# The maximum zone-centre vibration frequency of ZrB2 (P6/mmm) as a function of share of Zr replaced by Nb

At which share of Zr replaced by Nb does the maximum zone-centre vibration frequency of ZrB2 (P6/mmm) reach 810.97 cm⁻¹, within 2.00 cm⁻¹? Calculations with PBEsol in VASP are used to answer this. Calculations are available at 0, 33.3, 66.7 and 100 % and at no other settings.

The search opens with a run at 33.3 %, which gives 794.04 cm⁻¹. Because one result cannot indicate the direction, and this one lies below the target, a second point at 100 % is calculated. It comes out at 815.29 cm⁻¹.

With the target between the values at 33.3 % and 100 %, the next setting is 66.7 %, lying between these two. The result is 803.58 cm⁻¹. For the target of 810.97 cm⁻¹, the search ends without a match. The adjacent settings 66.7 % and 100 % fall on either side of it, neither within the tolerance. Closest is 100 %, at 815.29 cm⁻¹, and a straight line between the two results meets the target near 88 %.